Here we search for the biaxial strain in the (001) plane that brings the density of In2Ge2O7 (C2/m) to 5.50 g/cm³ within 0.01 g/cm³, using PBEsol in VASP 6.6.1. The available settings are -1.5, 0, +1.5 and +3 %, and no others can be used for a run.

Our first calculation is at 0 %. It gives 5.64 g/cm³. The value so far is too high. Since stretching a crystal usually lowers its density, the next run uses +1.5 %, which gives 5.57 g/cm³. Drawing a straight line through the last two points, we expect the target at about +3.0 %. At +3 %, the nearest setting we can use, the result is 5.50 g/cm³. Since this lies within the tolerance, we stop here.